Which of 9 films with (11-20) faces has an ionisation energy of 5.291 eV, within 0.070 eV? We calculate the ionisation energy with PBEsol in VASP, one candidate at a time. The table below lists the band gap of each candidate, taken from earlier calculations.

```
candidate,crystal structure,film,band gap (eV)
YInTeSe(11-20),R3m,6.3 Å,1.126
AlSb(11-20),wurtzite,13.1 Å,1.019
ScAlMgO4(11-20),R3m,6.5 Å,3.688
Mg2Zn3Se2S3(11-20),R3m,3.9 Å,2.915
GaInSbP(11-20),R3m,6.4 Å,0.235
Cd4HgTe5(11-20),R3m,6.9 Å,1.297
KBiS2(11-20),–,"10 Å, K at the surface",1.192
BaSrO2(11-20),P-6m2,7.3 Å,1.046
SrCaAl4Si4(11-20),–,"8 Å, Ca at the surface",0.451
```

For films with (11-20) faces, earlier results suggest that a larger band gap usually goes with a higher ionisation energy. This helps us decide which candidate to try.

First up is KBiS2(11-20), for which we obtain 4.383 eV. Too low. The next candidate should have a larger band gap, so we take Cd4HgTe5(11-20), at 1.297 eV, and get 5.167 eV. To bring the value up toward the target, we try Mg2Zn3Se2S3(11-20), with a larger band gap of 2.915 eV. The result is 6.281 eV. The search is now finished, and it has not found the crystal we were after. From the rule behind the search and the values computed so far, the band gap should fall between 1.297 eV and 2.915 eV. Checking the remaining candidates shows that none of them is in this range. The nearest result came from Cd4HgTe5(11-20), at 5.167 eV.